Searching among crystals that contain aluminium for a chosen effective hole mass

To find a crystal among 11 crystals that contain aluminium whose effective hole mass is 3.67 mₑ, within 0.10 mₑ, we run mBJ calculations in VASP for one candidate at a time. Before these calculations, all structures were relaxed with PBE. For each candidate the band gap is already known from earlier calculations. These values are collected below.

| candidate | structure | band gap (eV) |
|---|---|---|
| Al2Ga2SnO8 | C2/m | 4.5 |
| Al2Ga2AsP3 | Amm2 | 2.2 |
| AlSb | zinc blende | 1.8 |
| Al3InO6 | R3 | 5.3 |
| Li2AlGaGe2 | R3m | 0.5 |
| Al4GaIn3As2P6 | Cm | 1.8 |
| YSc4Al4InN10 | P-1 | 1.9 |
| AlBP2 | Pm | 1.4 |
| AlP3O9 | Cc | 7.9 |
| Li4AlGa2InO8 | C2 | 4.8 |
| Al4SbAs3 | Amm2 | 1.4 |

Earlier results for crystals that contain aluminium show that those with a larger band gap mostly have a larger effective hole mass. This guides the choice of the next candidate. The first candidate is AlSb, and its effective hole mass comes out as 0.22 mₑ. The result is too low. Following the rule of thumb, we pick AlP3O9, which has a larger band gap of 7.9 eV, and obtain 3.66 mₑ. The result agrees with 3.67 mₑ within the tolerance, so this is the crystal that was sought.